Finding the strain along [001] under uniaxial stress that gives TiVO4 (I-4m2) a chosen uniaxial stress

Our goal: tune the strain along [001] under uniaxial stress until the uniaxial stress of TiVO4 (I-4m2) comes to -0.98 GPa, to within 0.09 GPa. Each run is a PBE calculation done in Quantum ESPRESSO 7.5. Keep in mind that runs are possible only at -1, -0.5, +0.5 and +1 %, and at no other setting.

We begin at +0.5 %, which gives 0.45 GPa. The value so far is too high. We know that more stretching needs more tensile stress, so the next setting should be on the side this points to. That is -0.5 %, and it gives -0.48 GPa. If we draw a straight line through the last two points, it hits the target near -1.04 %. So we run at -1 %, the closest available setting, and get -0.96 GPa. That is within the tolerance, and the search stops after three runs.